The search covered 9 crystals of space group R-3m, and the aim was a c-axis Drude plasma energy of 6.388 eV, within 0.100 eV. The c-axis Drude plasma energy was obtained for each candidate in turn with PBEsol in VASP 6.6.1.

Values of the Fermi velocity, known for each candidate from earlier work, are given in the table below.

| candidate | mean Fermi velocity (×10⁵ m/s) |
|---|---|
| FeCo | 2.7 |
| ScZrN2 | 8.2 |
| Ga2SbP | 9.4 |
| ZnCu | 11.6 |
| Ga2AsP | 8.4 |
| AlCoCu2 | 3.6 |
| In2AsP | 7.1 |
| Al2AsP | 7.2 |
| CoIr | 4.1 |

In choosing among the candidates, use was made of earlier results for crystals of space group R-3m: those with a higher Fermi velocity had mostly shown a higher c-axis Drude plasma energy.

The first crystal calculated was Al2AsP. Its c-axis Drude plasma energy came out at 5.247 eV.

The result fell short of the target, and a candidate with a higher Fermi velocity was chosen, Ga2SbP at 9.4 ×10⁵ m/s. This gave 7.563 eV.

A straight line through the two most recent results met the target at a Fermi velocity of about 8.3 ×10⁵ m/s. Since Ga2AsP came nearest with 8.4 ×10⁵ m/s, it was taken next and gave 7.881 eV.

Contrary to the rule of thumb, Ga2AsP gave a value further from the target. The Fermi velocity was thus not the only factor, and the search continued. Since the result was too high, the search moved to ScZrN2, a crystal with a lower Fermi velocity of 8.2 ×10⁵ m/s. Its value was 6.451 eV.

This crystal was therefore the one sought, and the search ended after four runs.